### Finding the right pressure for a chosen lattice parameter a in La2ScAlO6 (P4/mmm)

Calculations with LDA, run in Quantum ESPRESSO, are used here to find the pressure that brings the lattice parameter a of La2ScAlO6 (P4/mmm) to 3.8667 Å within 0.0010 Å. The calculations can only be run at a fixed set of settings: 0, 1.5, 3 and 4.5 GPa.

The search opens at 0 GPa, with a result of 3.8943 Å.

It is well established that pressure usually shortens the lattice parameters. Given that the current value is too high, 3 GPa is the natural next choice, and it yields 3.8753 Å.

Drawing a straight line through the last two results points to roughly 4.4 GPa. The closest setting on offer, 4.5 GPa, yields 3.8662 Å.

With that, the target of 3.8667 Å is met within the tolerance after three runs.